This page records a search for the biaxial strain in the (001) plane that brings the volume per atom of Ta3VWC5 (Imm2) to 10.808 Å³ (tolerance 0.020 Å³), using MACE-MPA-0 as implemented in MACE 0.3.16. The available settings are limited to -1, 0, +1 and +2 %.

The search begins at +2 %, where the result is 10.934 Å³. The result up to this point is too high. Given that stretching a crystal usually gives it more volume, the setting 0 % is taken next, and it gives 10.680 Å³. According to a straight line through the last two values, the target should be met at roughly +1.0 %. The run at +1 %, the nearest setting available, gives 10.805 Å³. This agrees with the target of 10.808 Å³ within the tolerance, and the search ends after three runs.